We seek a crystal with a density of 0.846 g/cm³, within 0.100 g/cm³, among 10 crystals of space group Cmcm. Each candidate is calculated in turn with r2SCAN, using GPAW. The table below lists the candidates together with their mean atomic mass, which is already known.

```
candidate,mean atomic mass (u)
VB,30.88
NaBr,51.45
HfAl,102.74
TiAl,37.42
MgAg,66.09
Ti3Sn,65.58
CuI,95.22
YAg,98.39
Na2Li,17.64
TiB,29.34
```

Among crystals of space group Cmcm, the mean atomic mass and the density mostly rise together, according to earlier results. The search uses this relation.

The search starts with MgAg, which gives 5.850 g/cm³. The target lies below this value. The next crystal should have a lower mean atomic mass, and Na2Li, at 17.64 u, is chosen. Its result is 0.910 g/cm³. With this result the sought crystal is found. The search is complete.